Which biaxial strain in the (0001) plane gives Mg2ZnCdO4 (P3m1) a minimum optical phonon frequency of 50.50 cm⁻¹, within 0.50 cm⁻¹? We find out by calculation with r2SCAN in the unnamed code. Only the settings -1.2, 0, +1.2 and +2.4 % are open to us.

The first run, at +2.4 %, gives 56.71 cm⁻¹.

The search starts at the edge of the range of settings. That first value is already too high. So every remaining candidate lies on one side. Next comes 0 %. The result is 50.54 cm⁻¹.

The target is reached at 0 %, with 50.54 cm⁻¹. This took two runs.